Using PBE+D3(BJ) in CP2K, we determine the pressure at which AlInAs2 (R3m) attains a maximum zone-centre phonon frequency without LO shift of 393 cm⁻¹, to within 2 cm⁻¹. We compute this quantity only at 0, 2, 4 and 8 GPa.

Starting at 0 GPa, we obtain a value of 352 cm⁻¹. The search starts at one end of the range, where the value turns out too low. The remaining settings all lie on one side, and the run with 4 GPa returns 374 cm⁻¹.

The straight line through the two most recent points crosses the target at roughly 7.5 GPa. Running at 8 GPa, as close as the settings allow, gives 393 cm⁻¹. With this value inside the tolerance around the target of 393 cm⁻¹, the search concludes.

The runs appear below in the sequence in which we performed them.

| pressure (GPa) | max. phonon at Γ, no LO shift (cm⁻¹) |
|---|---|
| 0 | 352 |
| 4 | 374 |
| 8 | 393 |